The task is to find, among 10 crystals of space group Im-3, a crystal whose formation energy is -1.9745 eV/atom within 0.0300 eV/atom. Each candidate is calculated in turn with PBE, using VASP 6.6.1. From earlier calculations, the candidates have the following volumes per atom:

```
candidate   volume per atom (Å³)
Y12InCo6                   23.93
Y12Ni6Pb                   24.34
BaIn12Ni4                  26.69
LaRu4Sb12                  24.31
La12InCo6                  27.69
LaRu4As12                  18.73
LaRu4P12                   15.66
LaCo4Si12                  15.67
V4Mn3PbO12                 10.49
KCr4Sb12                   25.83
```

The choice of candidate rests on a trend from earlier results for crystals of space group Im-3. Those with a larger volume per atom mostly show a higher formation energy.

We start with LaRu4As12 and obtain -0.4811 eV/atom. This is too high, so the next candidate has a smaller volume per atom: V4Mn3PbO12, at 10.49 Å³. It gives -1.9772 eV/atom. This is the crystal sought. It was found after two runs.